This search goes through 15 crystals of space group P3m1 one at a time, calculating the elastic constant C44 with SevenNet-l3i5 in SevenNet, until one reaches 18.11 GPa within 3.00 GPa.

The table below gives the formation energy of every candidate, taken from earlier calculations.

```
candidate   formation energy (eV/atom)
TiWC                            -0.500
Mo2GeSn                          0.322
ZrHfCO                          -1.734
Al3As2P                         -0.549
Y2GaN3                          -1.056
Zr3VMo2N6                       -0.922
LaY2ScO6                        -3.398
TiTa2NbCo8                      -0.268
Mn4SeS3                         -0.491
K2Pb2CS                          0.146
ScAlN2                          -1.468
VMoN2                           -0.763
AlInAsP                         -0.380
Ti2NbMoN4                       -1.106
Cd2SeS                          -0.628
```

Among crystals of space group P3m1, a higher formation energy has mostly gone with a lower elastic constant C44 in earlier results. The search uses this as a guide. We begin with Zr3VMo2N6. Its elastic constant C44 is calculated as 78.31 GPa. As the result is above the target, the next candidate should have a higher formation energy. K2Pb2CS, at 0.146 eV/atom, comes out at 6.53 GPa. A straight line through the last two results puts the target at a formation energy of about -0.026 eV/atom. Of those left, TiTa2NbCo8 (-0.268 eV/atom) is nearest, and it gives 39.95 GPa. Search ended with nothing in range. To reach 18.11 GPa, the crystal would need a formation energy somewhere between -0.268 eV/atom and 0.146 eV/atom, judging by the results so far and the rule we have followed. No untried candidate falls there. Best result: 6.53 GPa, for K2Pb2CS.